We wanted to find the biaxial strain in the (001) plane at which the band gap of PbTiO3 (P4mm) came to 3.553 eV, within 0.004 eV, and answered this with G0W0@LDA calculations in ABINIT. We took the crystal structures as previously relaxed with PBE. Only -2, -1, 0, +1 and +2 % were open to calculation, so the answer had to be chosen from among these values.

Starting at 0 %, we found 3.532 eV.

The value was too low. Since one run could not tell us the direction, we tried −2 % next and obtained 3.564 eV.

Drawing a straight line through the last two results, we estimated the target at about −1.3 %. We ran at −1 %, the nearest available setting, and obtained 3.551 eV.

With the result inside the tolerance around the target of 3.553 eV, the search finished after three runs.